This record asks which of 13 crystals of three elements has a mean nearest-neighbour distance of 2.7450 Å, to within 0.0400 Å. The mean nearest-neighbour distance is calculated for one candidate at a time with PBE in CP2K.

Each candidate's mean atomic mass, known in advance, is as follows.

| candidate | mean atomic mass (u) |
|---|---|
| ZrPbSe3 (P4mm) | 107.07 |
| Si2GeSn3 (Imm2) | 80.82 |
| BiSbSe3 (Immm) | 113.53 |
| InAlSb2 (P3m1) | 96.33 |
| BaTiS3 (cubic perovskite) | 56.28 |
| HfTi3O8 (P2/c) | 37.51 |
| Na3LiH4 (Pm-3m) | 9.99 |
| CaTi4O8 (R-3m) | 27.66 |
| Ba2SeI2 (Ibam) | 121.49 |
| AlNiCu2 (P2/m) | 53.19 |
| Al3BiAs2 (P3m1) | 73.30 |
| AlGaSe3 (C2/m) | 66.72 |
| B5Sb3As8 (Pm) | 63.67 |

For crystals of three elements, earlier results link a higher mean atomic mass to a larger mean nearest-neighbour distance in most cases, so candidates were chosen with this in mind.

1. Starting with AlGaSe3, the calculated mean nearest-neighbour distance is 2.4535 Å.
2. With the result too low, the next choice is Si2GeSn3, which has a higher mean atomic mass (80.82 u). The calculation gives 2.6102 Å.
3. On a linear estimate the target corresponds to a mean atomic mass of about 92.95 u. Among those left, InAlSb2 lies closest with 96.33 u. Its result is 2.7587 Å.

As this is close enough to the target of 2.7450 Å, no further crystals were examined.